Crystals of three elements: looking for a suitable effective hole mass

To find a crystal with an effective hole mass of 0.41 mₑ (within 0.06 mₑ) among 10 crystals of three elements, I ran r2SCAN calculations in GPAW 26.7.0, one candidate after another. From earlier calculations, the band gap of each candidate is as follows:

| candidate | band gap (eV) |
|---|---|
| Al4AsP3 (Pm) | 2.106 |
| NaGaSe2 (I-42d) | 2.393 |
| CdPbTe2 (I4/mcm) | 0.460 |
| LaBiO3 (P-3m1) | 2.773 |
| VAg3O4 (C2/c) | 1.143 |
| Sr2ZrO4 (I4/mmm) | 3.822 |
| Sc2TeO2 (I4/mmm) | 0.358 |
| Ag2PtCl6 (Fm-3m) | 1.648 |
| K3SbS4 (I-43m) | 2.705 |
| Si2N2O (Cmc2_1) | 5.681 |

For crystals of three elements, previous results suggest that where the band gap is larger, the effective hole mass is mostly larger too. I let that guide the search.

Si2N2O was calculated first and gave an effective hole mass of 2.47 mₑ. With the result too high, I turned to VAg3O4, which has a smaller band gap (1.143 eV), and obtained 1.24 mₑ. Since the result is above the target, I picked Sc2TeO2, whose band gap is smaller, at 0.358 eV. It came out at 0.39 mₑ. So this is the crystal in question, and the search ended after three runs.